## The share of Al replaced by In at which AlN (rock salt) attains a specified volume per atom

The aim is to find the share of Al replaced by In at which AlN (rock salt) attains a volume per atom of 12.04 Å³ (tolerance 0.20 Å³). Calculations with MACE-MPA-0 in MACE 0.3.16 are used to answer this. The admissible settings are limited to 0, 25, 50, 75 and 100 %.

A first calculation is made at 25 %, with the result 9.87 Å³. This is too low. As a single run does not show which direction to take, a second run is made at 75 %. It gives 11.99 Å³. The value is sufficiently close to the target of 12.04 Å³, and the search is complete after two runs.